### A target minimum direct gap among crystals that contain tin

Among 10 crystals that contain tin, we look for one with a minimum direct gap of 2.384 eV, to within 0.090 eV. Calculations use r2SCAN in VASP, one candidate per run.

The table below lists the volume per atom for each candidate, taken from earlier calculations.

```
candidate            volume per atom (Å³)
K2SnBr6 (Fm-3m)                      33.4
SnSbPS6 (R3)                         21.8
SnSiO4 (Cc)                          16.3
Ba3TiSn2O9 (P4/mmm)                  13.7
SnPb3S4 (C2/m)                       26.1
CaMoSnO6 (P312)                      13.3
SnPb3Se4 (C2/m)                      28.9
Be2GeSnSb4 (I-4)                     26.9
ZnCu2SnSeS3 (P1)                     20.6
SiSn2 (Imm2)                         29.6
```

Among crystals that contain tin, a larger volume per atom has mostly gone with a smaller minimum direct gap in earlier results, and this guides which candidate we try.

1. The calculation for SnPb3Se4, our first candidate, gives a minimum direct gap of 0.350 eV.
2. Because the result is too low, ZnCu2SnSeS3 is calculated next. Its volume per atom of 20.6 Å³ is smaller, and it yields 0.398 eV.
3. The result is below the target, which points to a crystal with a smaller volume per atom. For CaMoSnO6, with a volume per atom of 13.3 Å³, the value obtained is 2.588 eV.
4. A linear estimate based on the last two results gives a volume per atom of about 14.0 Å³. The closest remaining candidate, Ba3TiSn2O9 with 13.7 Å³, gives 2.401 eV.

The search is complete: Ba3TiSn2O9 gives 2.401 eV, found in four runs.